The goal is a crystal with an electron affinity of 5.15 eV. A deviation of up to 0.06 eV is accepted. There are 10 single layers to choose from. We calculate them one by one with LDA in GPAW with local orbitals. Before these calculations, the structures were relaxed with a different method, rev-vdW-DF2.

The table below gives the band gap of every candidate. These values come from earlier calculations.

<table>
<tr><th>candidate</th><th>band gap (eV)</th></tr>
<tr><td>MgCl2</td><td>6.064</td></tr>
<tr><td>MoTe2</td><td>1.063</td></tr>
<tr><td>WMoTe2Se2</td><td>1.259</td></tr>
<tr><td>SnPbBr4</td><td>2.177</td></tr>
<tr><td>GaTe</td><td>1.409</td></tr>
<tr><td>SnSe</td><td>0.903</td></tr>
<tr><td>Ge4TeSeS2</td><td>1.125</td></tr>
<tr><td>Ag2ReCl6</td><td>0.362</td></tr>
<tr><td>BiIO</td><td>1.374</td></tr>
<tr><td>BP</td><td>0.889</td></tr>
</table>

For single layers, a larger band gap mostly goes with a smaller electron affinity. The search uses this trend to pick candidates.

For SnSe, the first candidate, the electron affinity is 3.68 eV. The result is too low. We turn to a smaller band gap and choose Ag2ReCl6 (0.362 eV). It yields 5.97 eV. By a straight line through the last two results, the target needs a band gap of about 0.556 eV. We pick BP, whose band gap of 0.889 eV is closest. It gives 4.34 eV. No crystal was found. The window for the band gap was 0.362 eV to 0.889 eV. This window follows from the data and from the rule behind the search. None of the untried candidates falls inside it. The closest result was 4.34 eV, for BP.